Calculations with r2SCAN in VASP were used to find the biaxial strain in the (0001) plane that brought the density of Ca3WO6 (R-3) to 4.79 g/cm³, within 0.01 g/cm³. Settings available for the runs: -2, -1, 0, +1 and +2 %. Nothing in between could be run.

The series began at 0 %, with a result of 4.75 g/cm³. Result too low. Because stretching a crystal usually lowers its density, the search moved to -1 %, which returned 4.79 g/cm³. The result lay within the tolerance, so the search stopped there.